**Which strain along [010] under uniaxial stress brings the minimum direct gap of Ga2AsP (Pmc2_1) to a set value?**

At which strain along [010] under uniaxial stress does the minimum direct gap of Ga2AsP (Pmc2_1) reach 1.21 eV, within 0.02 eV? You answer this with HSE06@PBE calculations in GPAW. All calculations use geometries relaxed beforehand with PBE. Only the settings 0, +1.2, +2.4 and +3.6 % are available for runs.

A first calculation at +1.2 % gives 1.50 eV.

Too high, and with only one point you cannot tell the direction. The next run, at +3.6 %, gives 1.22 eV. That meets the target within the tolerance. The search ends here, after two runs.